Mean nearest-neighbour distance of SrSi2 (I4_1/amd) versus share of Sr replaced by Ca: search for a target value

Target: a mean nearest-neighbour distance of 2.581 Å for SrSi2 (I4_1/amd), within 0.003 Å. The share of Sr replaced by Ca is varied, and each run is calculated with PBEsol in GPAW. Results can be obtained for 0, 25, 50, 75 and 100 %, but not for intermediate or other settings.

The run at 25 % comes first and gives 2.594 Å.

The value is too high. With a single run the direction is unclear, so a second run is made at 75 %. It gives 2.568 Å.

Fitting a straight line to the last two runs puts the target near 50 %. At 50 %, the nearest available setting, the result is 2.580 Å.

This is within tolerance of the target, 2.581 Å, and the search ends after three runs.